**The share of Cu replaced by Ag that gives Cu3Rh (Cmmm) a chosen lattice parameter b**

Calculations with PET-OMat-S, run in UPET, were used to find the share of Cu replaced by Ag that brings the lattice parameter b of Cu3Rh (Cmmm) to 7.187 Å, allowing a deviation of 0.050 Å. Calculations for this entry are available only at 0, 33.3, 66.7 and 100 %.

At 66.7 %, the starting point, the calculation yields 8.045 Å. Since the result is too high and one run cannot indicate the direction, 100 % is tried next, with the result 8.216 Å.

Moving in that direction took the value further from the target, so the next run is made at 33.3 %, in the opposite direction, and gives 7.761 Å. The last step went the right way but not far enough, so the next run is at 0 %, further on, and gives 7.185 Å. The value is close enough to the target of 7.187 Å, which ends the search after four runs.